The mean nearest-neighbour distance of Zr2TiSiO8 (Cmmm) depends on the strain along [100] under uniaxial stress. We look for the strain along [100] under uniaxial stress that gives 1.8971 Å, within 0.0010 Å. For this we run PBE calculations in VASP 6.6.1. Only a fixed set of settings is available. These are -3, -2, -1 and 0 %.

At 0 %, the first run gives 1.9041 Å. So far the result is too high. Since stretching a crystal usually moves its atoms apart, we move to -1 %. The result is 1.8965 Å. This result matches 1.8971 Å within the tolerance. So the search is complete.